Finding the biaxial strain in the (001) plane that gives Ni3Pt3SiGe2 (Pm) the wanted density

I looked for the biaxial strain in the (001) plane at which Ni3Pt3SiGe2 (Pm) has a density of 13.11 g/cm³, within 0.02 g/cm³. The runs used PBEsol in VASP. The calculations can only be done at -4.5, -3, -1.5 and 0 %, so those are the values to pick from.

First I tried 0 %. The result was 12.96 g/cm³. The value is too low. From physics, stretching a crystal usually lowers its density. So the next run uses -3 %. The result is 13.25 g/cm³.

A linear estimate from the last two runs puts the target near -1.6 %. I used -1.5 %, the closest setting available. The result was 13.10 g/cm³. This lies within the tolerance of the target. The search took three runs.